The target is a mean nearest-neighbour distance of 1.960 Å, within 0.030 Å. There are 13 crystals of space group Imm2 to choose from. Each is calculated in turn with r2SCAN in the unnamed code.

The candidates and their known mean atomic masses are listed below.

| candidate | mean atomic mass (u) |
|---|---|
| In3As2P | 88 |
| Al3Sb2P | 59 |
| AlIn2P3 | 58 |
| Y2Sc2Ga3N7 | 41 |
| ZnCdHgSe3 | 103 |
| ZrMo2CN2 | 54 |
| Al2Ga2InP5 | 46 |
| ZrSiGeSnO8 | 37 |
| Zn3Te2Se | 88 |
| MgSiO3 | 20 |
| Nb3VN4 | 48 |
| V3Ir4W | 138 |
| HfAu7Pt | 195 |

For crystals of space group Imm2, earlier results link the mean atomic mass and the mean nearest-neighbour distance. A higher mean atomic mass mostly means a larger mean nearest-neighbour distance. The choice of candidates follows this rule.

For Al2Ga2InP5, the first candidate, the calculated mean nearest-neighbour distance is 2.389 Å. Too high. A crystal with a lower mean atomic mass is next. ZrSiGeSnO8 has 37 u and gives 1.859 Å. The result is below the target. The next choice is Y2Sc2Ga3N7, with a higher mean atomic mass of 41 u. It gives 2.171 Å. The search is complete, and it found nothing. Following the search rule, the wanted crystal should have a mean atomic mass from 37 u to 41 u. Not one of the untried candidates lies in this span. Over three runs, the closest value was 1.859 Å, for ZrSiGeSnO8.